Searching crystals of space group P3m1 that contain germanium for a target mean nearest-neighbour distance

This section identifies which of 10 crystals of space group P3m1 that contain germanium has a mean nearest-neighbour distance of 2.39 Å, within 0.02 Å. We calculated candidates one by one with PW91 in VASP.

The table lists the mean atomic mass of each candidate, which was already known.

```
candidate  mean atomic mass (u)
SiGe                       50.4
Si3Ge5                     55.9
BaGeCO                     59.5
Si2GeSn                    61.9
Si3Ge2C                    40.3
Si3Ge9Sn4                  75.8
Ge2Sn3C                    85.6
GeSn4C3                    72.9
Si3Ge                      39.2
ZnGeN2                     41.5
```

Earlier results for crystals of space group P3m1 that contain germanium show that those with a higher mean atomic mass mostly have a larger mean nearest-neighbour distance. We used this to guide the choice.

1. The first candidate is Ge2Sn3C. Its mean nearest-neighbour distance is 2.46 Å.
2. To lower the result, we chose Si3Ge9Sn4, whose mean atomic mass is lower (75.8 u). This gives 2.52 Å.
3. Si3Ge9Sn4 does not follow the rule of thumb, since its result lies further from the target. The mean atomic mass is not the only factor. To lower the result, we chose Si2GeSn, whose mean atomic mass is lower (61.9 u). This gives 2.49 Å.
4. The result exceeds the target. Si3Ge5, with its lower mean atomic mass of 55.9 u, gives 2.42 Å.
5. The linear estimate for the mean atomic mass is 53.3 u. Among those left, SiGe is closest, at 50.4 u. Its value is 2.40 Å.

Its value matches 2.39 Å within the tolerance, so this crystal is the one we looked for.